A Young's modulus of 124.39 GPa, within 7.00 GPa, is sought among 11 crystals that contain phosphorus. Candidates are calculated one after another with PET-OMat-S in UPET 0.3.1. Earlier calculations provide the volume per atom of all candidates. They are collected in the table below.

```
candidate,volume per atom (Å³)
Al2Ga3Sb3AsP (Cm),26.677
GaIn4P5 (R3m),25.334
Li3PO4 (I-42m),9.880
Co6AsP (C2),11.309
HfP (rock salt),17.947
InBAsP (Pmn2_1),19.296
Co2SbP (P-6m2),14.514
B7Sb2As2P3 (R3m),14.246
AlIn3P4 (P-43m),24.860
B2PN (Cm),8.994
Al4SbAsP2 (Amm2),23.666
```

The search was guided by earlier results for crystals that contain phosphorus. In these, the Young's modulus is mostly lower where the volume per atom is larger. First, Co2SbP is tried. It gives a Young's modulus of 133.79 GPa. The value is too high. The search moves to a larger volume per atom. HfP, with 17.947 Å³, gives 189.07 GPa. HfP does not follow the rule of thumb. Its result lies further from the target. Other factors besides the volume per atom play a part. The search continues. Since the result is above the target, I picked AlIn3P4, whose volume per atom is larger, at 24.860 Å³. It came out at 87.19 GPa. A straight line through the last two results puts the target at a volume per atom of about 22.336 Å³. Of the remaining candidates, Al4SbAsP2 comes nearest, with 23.666 Å³. It gives 93.98 GPa. A linear estimate from the last two results gives a volume per atom of about 18.318 Å³. The closest remaining crystal is InBAsP, at 19.296 Å³. Its result is 125.77 GPa. This crystal is therefore the one sought.